For Zr (hcp), the strain along [11-20] under uniaxial stress was sought at which the volume per atom equals 23.512 Å³ to within 0.009 Å³, using UPET with PET-OMat-S. Only the settings -1, 0, +1 and +2 % can be used for the runs.

The first run, at 0 %, gave 23.394 Å³. As the result is too low and stretching a crystal usually gives it more volume, the search was moved accordingly. With +1 %, 23.459 Å³ was obtained. A linear estimate from the last two results places the target near +1.8 %. The closest available setting is +2 %, which gave 23.509 Å³. This lies within the tolerance, and the search was completed.

The following table collects every run described in this section, ordered as they were made.

| strain (%) | volume per atom (Å³) |
|---|---|
| 0 | 23.394 |
| 1 | 23.459 |
| 2 | 23.509 |